The question is at which biaxial strain in the (001) plane the strain normal to the plane of AlGaPN (Pmc2_1) reaches -0.79 %, within 0.07 %. Calculations with PBEsol in VASP answer it. Runs are available only at -1.5, -0.75, +0.75 and +1.5 %.

Run one is at +0.75 % and gives -0.37 %.

So far the result is too high. Because a crystal that is stretched in a plane usually gets thinner across it, the search moved to +1.5 %. That run gave -0.74 %. No further runs are needed. The tolerance is met.